The question addressed here is which of 12 crystals that contain carbon has a formation energy of −1.75 eV/atom, within 0.05 eV/atom. The formation energy is calculated with r2SCAN+rVV10 in VASP for one candidate at a time. The volume per atom of each candidate, known from earlier calculations, is listed in the following table.

| candidate | structure | volume per atom (Å³) |
|---|---|---|
| GePb3C4 | Pmm2 | 16.9 |
| HfSiC2 | P6_3mc | 13.0 |
| HfSnPbC | R3m | 23.1 |
| Ge5SnC2 | P3m1 | 19.7 |
| NbSi2C3 | P3m1 | 10.9 |
| Ge2Sn3C | I-4m2 | 23.9 |
| TaSiC2 | R3m | 12.7 |
| Se2C | Pbcn | 29.1 |
| Si2CO2 | I-4m2 | 10.5 |
| Si4Ge2SnC3 | R3m | 14.8 |
| GeSn4C3 | R3m | 18.7 |
| Si2GeC | P-6m2 | 20.8 |

For crystals that contain carbon, earlier results indicate that a larger volume per atom mostly comes with a higher formation energy. This relation is used to direct the search.

The first crystal calculated is Se2C, which gives 0.68 eV/atom. With the value too high, the next choice is NbSi2C3, which has a smaller volume per atom of 10.9 Å³ and gives 0.44 eV/atom. Because the value exceeds the target, Si2CO2 is tried next, since its volume per atom of 10.5 Å³ is smaller. It returns −1.76 eV/atom. With this result, the crystal in question is identified as the one that was sought, after three runs in total.